Among 11 crystals that contain oxygen, the one with a band gap of 2.02 eV, within 0.20 eV, was sought. The band gap was calculated for one candidate at a time with PBEsol in VASP 6.6.1. Earlier calculations have provided the formation energy for each candidate. These values are given below.

```
candidate   structure  formation energy (eV/atom)
MgHf4ZnO10       Amm2                       −3.24
BaHfSnPbO6     P4/mmm                       −2.49
Sr3Ta2O8         R-3m                       −3.02
ZnCoPt2O4        P2/m                       −0.91
AlGaCu2O4        Imm2                       −1.77
PdPb3O4        I4/mmm                       −0.82
SrAgO2         P4/mmm                       −1.58
SrCa2CO          P3m1                       −0.83
MgCd4O5        P6_3mc                       −1.33
TiSiO4           Cmmm                       −2.93
Bi2O3         P-42_1c                       −1.27
```

Earlier results for crystals that contain oxygen show that those with a higher formation energy mostly have a smaller band gap. This relation was used to guide the choice of candidates.

1. First, Bi2O3 was calculated, yielding a band gap of 1.35 eV.
2. Too low a result led to the choice of a crystal with a lower formation energy, namely SrAgO2 (−1.58 eV/atom), which yielded 0.00 eV.
3. The calculation for SrAgO2 contradicted the rule of thumb by moving away from the target. Other factors besides the formation energy are therefore involved, and the search was continued. As the value fell short of the target, BaHfSnPbO6, whose formation energy is lower at −2.49 eV/atom, was calculated next and gave 2.09 eV.

This crystal was therefore identified as the one sought, after three runs.